**Progress report: searching crystals that contain hafnium for a chosen shear modulus**

We are looking for a crystal among 12 crystals that contain hafnium whose shear modulus is 44.5 GPa, to within 3.0 GPa. Each candidate is calculated with MACE-MPA-0+D3(BJ) in MACE, one after the other. Below are the values of formation energy for all candidates, as obtained in earlier calculations.

| candidate | formation energy (eV/atom) |
|---|---|
| HfSeS (P3m1) | -1.54 |
| MgSc4HfIn2O12 (C2) | -3.00 |
| HfSi2GeO8 (P2/m) | -2.78 |
| HfPtSnS6 (Cm) | -0.86 |
| HfSnSe2S2 (Pm) | -0.97 |
| Hf4TeSe6S (P3m1) | -1.35 |
| Zr5HfSi2O16 (I-4m2) | -3.45 |
| MgHfIn6O12 (C2) | -2.00 |
| HfTi2SnO8 (Imm2) | -3.00 |
| NaLaHf2O6 (P4/mmm) | -3.49 |
| Hf2AsClO2 (P2_1) | -2.36 |
| HfO2 (I4_1/amd) | -3.76 |

We let earlier results guide the search. For crystals that contain hafnium, those with a higher formation energy have mostly shown a lower shear modulus. We started with HfSeS, which gives 25.0 GPa. Since the value is too low, we picked MgHfIn6O12, which has a lower formation energy of -2.00 eV/atom. The result is 16.6 GPa. Against the rule of thumb, MgHfIn6O12 takes us further from the target. Clearly the formation energy is not the only factor. Since the value is too low, we picked HfSi2GeO8, which has a lower formation energy of -2.78 eV/atom. The result is 156.1 GPa. The last two results define a straight line that reaches the target at a formation energy of about -2.16 eV/atom. Among those left, Hf2AsClO2 is closest (-2.36 eV/atom), and its result is 45.0 GPa. This crystal is the one we were looking for, so the search stops here.